Screening crystals that contain aluminium for a chosen value of the phonon-limited resistivity at 300 K

Among 9 crystals that contain aluminium, the aim is to find one with a phonon-limited resistivity at 300 K of 38.50 μΩ cm, within 1.00 μΩ cm, calculating one candidate at a time with PBEsol in the unnamed plane-wave code.

Listed in the following table is the Drude plasma energy of each candidate, as obtained in earlier calculations.

| candidate | Drude plasma energy (eV) |
|---|---|
| Al3NiAg (P3m1) | 5.5 |
| Al3NiRh2 (P4/mmm) | 5.0 |
| Al3CuRu2 (Cmmm) | 4.4 |
| NbAl2Ru3 (P-3m1) | 3.7 |
| TaAl3Ru2 (P4mm) | 2.9 |
| Al4CuRh (I422) | 6.3 |
| Al3CoNi2 (P-3m1) | 5.6 |
| AlCuMo (Imma) | 3.3 |
| Al2NiAg (Heusler) | 7.1 |

The choice of the next candidate draws on earlier results for crystals that contain aluminium: there, a higher Drude plasma energy mostly accompanies a lower phonon-limited resistivity at 300 K.

1. For Al3NiAg, the first candidate, the phonon-limited resistivity at 300 K comes out as 6.29 μΩ cm.
2. To bring the value up, the next candidate is AlCuMo, whose Drude plasma energy is lower at 3.3 eV. The result is 38.91 μΩ cm.

The tolerance is satisfied, which identifies this crystal as the one the search was looking for.